Among 15 crystals of three elements, which one has a mean nearest-neighbour distance equal to 2.3221 Å, to within 0.0400 Å? We answer this by calculating the mean nearest-neighbour distance of candidates in turn, using r2SCAN+rVV10 in VASP 6.6.1. The known mean atomic masses of the candidates are these.

| candidate | structure | mean atomic mass (u) |
|---|---|---|
| WMoC | Pca2_1 | 97.3 |
| CoNi2Si6 | I4/mmm | 38.3 |
| GeSnTe2 | P4mm | 111.6 |
| CdPbO2 | P4mm | 87.9 |
| TaWS4 | Cm | 82.2 |
| ReSnTe4 | P2/m | 135.9 |
| YAl3N4 | Pmmm | 28.2 |
| ZrSiC2 | P6_3mc | 35.8 |
| NiPS4 | C2/m | 36.3 |
| LiAsSe2 | R-3m | 60.0 |
| TiSnTe4 | P-3m1 | 112.8 |
| MnPS4 | C2/m | 35.7 |
| VGaC2 | R3m | 36.2 |
| Ru2SiGe | P2_1 | 75.7 |
| ZrNi4Cu | F-43m | 64.9 |

In earlier results for crystals of three elements, those with a higher mean atomic mass have mostly had a larger mean nearest-neighbour distance, so we choose candidates with this in mind.

We begin with Ru2SiGe, and its mean nearest-neighbour distance is found to be 2.4129 Å. Too high, so a lower mean atomic mass is wanted. We take LiAsSe2 (60.0 u), which yields 2.7115 Å. Against expectation, LiAsSe2 moves us away from the target, so the mean atomic mass alone cannot guide the choice. We go on. To bring the value down, we move to MnPS4, whose mean atomic mass of 35.7 u is lower. Its result is 2.0909 Å. The straight line through the last pair of results reaches the target at a mean atomic mass of about 44.8 u. We therefore take CoNi2Si6, whose mean atomic mass is 38.3 u, and find 2.2968 Å. With this result we have found the crystal sought, and the search ends.